I want the strain along [010] under uniaxial stress at which the volume per atom of Si2GeSnO8 (C2) reaches 15.75 Å³, within 0.02 Å³. I calculate it with PBEsol in VASP. Runs are possible at 0, +1.2, +2.4 and +3.6 % only.

At 0 % the result is 15.35 Å³.

Current result: too low. Because stretching a crystal usually gives it more volume, the next setting is +1.2 %. It gives 15.48 Å³.

A straight line through the last two runs reaches the target at about +3.7 %. The nearest setting available is +3.6 %, which gives 15.75 Å³.

+3.6 % meets the target with 15.75 Å³. I needed three runs.

The table lists every run so far, in the order of execution.

| strain (%) | volume per atom (Å³) |
|---|---|
| 0 | 15.35 |
| 1.2 | 15.48 |
| 3.6 | 15.75 |